**Picking a crystal by its transverse speed of sound from crystals that contain silicon**

We search 11 crystals that contain silicon for one with a transverse speed of sound of 3.972 km/s, allowing 0.070 km/s either way. Each candidate is calculated on its own, with PET-OMAD-S in UPET 0.3.1. Before we start, the table shows the known mean atomic mass of every candidate.

| candidate | structure | mean atomic mass (u) |
|---|---|---|
| Si7Ge | R3m | 33.65 |
| HfPtSi | Pnma | 133.89 |
| Si3GeC2 | C222 | 30.15 |
| HfSi5Ge5C | Cm | 57.84 |
| ZrTiSiGe | Pmmm | 59.95 |
| BaAlSiH | P3m1 | 48.35 |
| Si8Ge2SnC | C2 | 41.72 |
| Si7Sn | P-43m | 39.41 |
| HfW2Si6 | C222 | 79.41 |
| Ti3NbSi2Ge2 | Pmm2 | 54.74 |
| Si14GeSn | P-42m | 36.53 |

Here is a helpful pattern from earlier results: among crystals that contain silicon, the transverse speed of sound mostly falls as the mean atomic mass rises. So we let the mean atomic mass guide our choice. We start with Si8Ge2SnC. Its transverse speed of sound comes out as 3.680 km/s. That is too low, so next we try a crystal with a lower mean atomic mass: Si3GeC2, whose mean atomic mass is 30.15 u. It gives 5.122 km/s. Following a straight line through the two latest results, we want a mean atomic mass near 39.38 u. Si7Sn, with 39.41 u, is the closest one left. It gives 3.689 km/s. The linear estimate from the last two results is a mean atomic mass of about 37.58 u. Among those left, Si14GeSn is nearest at 36.53 u, and its result is 3.953 km/s. We have found our crystal, so the search is finished.